Adjustment of biaxial strain in the (001) plane to reach a specified density for PtS (P4_2/mmc)

For PtS (P4_2/mmc), the biaxial strain in the (001) plane yielding a density of 10.03 g/cm³ to within 0.02 g/cm³ is sought. PET-OMat-S calculations with UPET 0.3.1 are used for this purpose. The search was confined to the discrete settings -3, -2, -1 and 0 %.

An initial run at 0 % yields 9.92 g/cm³.

Because stretching a crystal usually lowers its density and the current value was too low, -1 % was chosen for the next run, giving 10.03 g/cm³.

The tolerance is therefore satisfied, and the search was completed after two runs.